The target is a density of 3.07 g/cm³ ± 0.01 g/cm³ for LiFePO4 (R-3). The biaxial strain in the (0001) plane is varied, and each setting is evaluated with PET-OMat-S in UPET. Only the settings 0, +1.5, +3 and +4.5 % can be used for the runs.

The search was started at +4.5 %, where a value of 2.96 g/cm³ was obtained. It is known that stretching a crystal usually lowers its density. Because the current value is too low, +3 % was chosen next, and it yielded 3.02 g/cm³. A linear estimate from the last two results places the target near +1.8 %. The closest available setting is +1.5 %, which gave 3.08 g/cm³. The required value of 3.07 g/cm³ is reproduced within the tolerance. No further settings were tried.

All runs described above are listed in the following table in the order in which they were carried out.

```
strain (%)	density (g/cm³)
4.5	2.96
3	3.02
1.5	3.08
```